Searching among crystals of three elements for a given formation energy

Using PBE in VASP, we calculate the formation energy of one candidate after another from 11 crystals of three elements until one comes within 0.030 eV/atom of -0.859 eV/atom.

The table below gives the mean atomic mass of each candidate, which is known in advance.

| candidate | structure | mean atomic mass (u) |
|---|---|---|
| Li4PH | I4_1/a | 10.0 |
| RuTeSe | Pmn2_1 | 102.5 |
| LuGaFe2 | Pnma | 89.1 |
| V10Si3Ge3 | Fmm2 | 50.7 |
| Ti13Al9Co8 | R3m | 44.6 |
| LiMnS2 | R-3m | 31.5 |
| Mg2As2O7 | C2/m | 28.2 |
| MgZnTe2 | Pmn2_1 | 86.2 |
| Hf2Al3C4 | P6_3/mmc | 54.0 |
| Ta3Ni2Si | Fd-3m | 114.7 |
| Y3Zn4Fe4 | I-43m | 68.3 |

For crystals of three elements, previous results indicate that the formation energy is mostly higher where the mean atomic mass is higher. The search makes use of this when choosing the next crystal.

1. The search begins with Ti13Al9Co8, for which the calculation gives -0.517 eV/atom.
2. Since the value exceeds the target, the next candidate should have a lower mean atomic mass. This is Mg2As2O7, at 28.2 u, which yields -1.852 eV/atom.
3. From the last two results, a straight line suggests a mean atomic mass of about 40.4 u. The remaining candidate closest to this is LiMnS2 (31.5 u), giving -0.860 eV/atom.

That matches the target, -0.859 eV/atom, and the search ends here.